### Selecting a crystal with a target ionisation energy from single layers

To identify a crystal with an ionisation energy of 5.6 eV (tolerance 0.1 eV) among 10 single layers, PBE+rVV10L calculations were run in VASP 6.6.1 for one candidate at a time. Previously calculated values of the mean nearest-neighbour distance for the candidates are summarised below.

| candidate | mean nearest-neighbour distance (Å) |
|---|---|
| MoSe2 | 2.538 |
| TiSe2 | 2.581 |
| Bi2Te3 | 3.111 |
| ZrSe2 | 2.700 |
| TiS2 | 2.444 |
| WSe2 | 2.542 |
| WTe2 | 2.732 |
| BiSbTe3 | 3.069 |
| ZrTiSnS6 | 2.482 |
| InS | 2.542 |

Earlier results for single layers showed that those with a larger mean nearest-neighbour distance mostly had a lower ionisation energy. This guided the choice of candidates.

1. Starting with TiS2, we obtained 6.8 eV.
2. The next candidate, WTe2, was chosen for its larger mean nearest-neighbour distance of 2.732 Å, because the previous value was too high. It gave 4.7 eV.
3. A straight line through the last two results placed the target at a mean nearest-neighbour distance of about 2.609 Å. Of the remaining candidates, TiSe2 came closest (2.581 Å) and gave 6.1 eV.
4. The straight line through the previous two results reached the target at a mean nearest-neighbour distance of about 2.635 Å. Among those left, ZrSe2 was nearest, at 2.700 Å, and its result was 5.6 eV.

This crystal met the requirement, and the search ended after four runs.